The task is to find, among 11 crystals of the NiAs type, a crystal with a Fermi velocity of 3.6 ×10⁵ m/s within 0.3 ×10⁵ m/s. We calculate one candidate after another with r2SCAN, using VASP 6.6.1. The crystal structures come from an earlier relaxation with PBE.

We already know the mean atomic mass of all candidates, as the following table shows.

```
candidate  mean atomic mass (u)
NiTe                       93.1
ZrN                        52.6
NiS                        45.4
PdSe                       92.7
FeTe                       91.7
CrSb                       86.9
GeSb                       97.2
MoN                        55.0
GaBi                      139.4
CdSb                      117.1
CrAs                       63.5
```

For crystals of the NiAs type, earlier results link a higher mean atomic mass to a higher Fermi velocity in most cases, and this guides the choice. The search opens with ZrN, which gives 6.3 ×10⁵ m/s. Since the last value is too high, the next candidate is NiS, with a lower mean atomic mass of 45.4 u. We obtain 3.4 ×10⁵ m/s. The result falls within the tolerance, so this is the crystal the search is after.